This report follows a search among 15 crystals of space group F-43m. The target is a minimum direct gap of 4.1 eV within 0.2 eV, and we calculate each candidate with PBE0 in VASP 6.6.1. The crystal structures come from an earlier relaxation with PBEsol.

The table below lists the mean atomic mass of each candidate, which is already known.

```
candidate,mean atomic mass (u)
NaSrHfBiO6,59
Mg4SiSnO8,27
SiGeO4,27
Mg4SiGeO8,23
CsRbYTlCl6,72
BaNaCeAsO6,47
ZnGa4CdO8,42
Mg4TiSiO8,22
AlInP2,51
SiCO4,17
MgFePbH6,33
MgSc4CdSe8,68
Mg4SiPbO8,33
CsRbTlSbCl6,76
HfSiO4,45
```

Among crystals of space group F-43m, a higher mean atomic mass mostly goes with a smaller minimum direct gap, according to earlier results. The search uses this to pick candidates.

We start with SiCO4, which gives 8.3 eV. Too high. We therefore turn to NaSrHfBiO6, whose mean atomic mass is higher at 59 u, and obtain 4.0 eV. This is the crystal in question, and the search ends after two runs.